A target maximum zone-centre phonon frequency without LO shift: choosing among crystals of space group Fm-3m

Here the search runs over crystals, not settings: 17 crystals of space group Fm-3m, each calculated in turn with PBE in VASP 6.6.1, until one has a maximum zone-centre phonon frequency without LO shift of 857 cm⁻¹ within 30 cm⁻¹. For guidance we use the mean atomic mass, which is known for all candidates:

\begin{tabular}{lr}
\hline
candidate & mean atomic mass (u) \\
\hline
Ca2TiPbO6 & 43 \\
HfTiGe2O6 & 47 \\
ZrNiF6 & 33 \\
Li3Cd & 33 \\
Rb2InAuBr6 & 96 \\
Ca2ZrSnO6 & 39 \\
Cs2InAgBr6 & 97 \\
Cs2YAgCl6 & 68 \\
AuSn3 & 138 \\
K2NbBiO6 & 48 \\
K2PdCl6 & 44 \\
Sr2TiSnO6 & 44 \\
Rb2TeI6 & 118 \\
Ba2TiTaO6 & 60 \\
Mg2ScTaO6 & 37 \\
Ba2TlReO6 & 76 \\
Ba2CoMoO6 & 53 \\
\hline
\end{tabular}

For crystals of space group Fm-3m, earlier results suggest that the maximum zone-centre phonon frequency without LO shift is mostly lower when the mean atomic mass is higher. We let this guide the search.

Starting with K2NbBiO6, we get a maximum zone-centre phonon frequency without LO shift of 762 cm⁻¹. Too low. We pick a crystal with a lower mean atomic mass, Ca2ZrSnO6 (39 u), and get 839 cm⁻¹. That matches 857 cm⁻¹ closely enough, and we have found our crystal.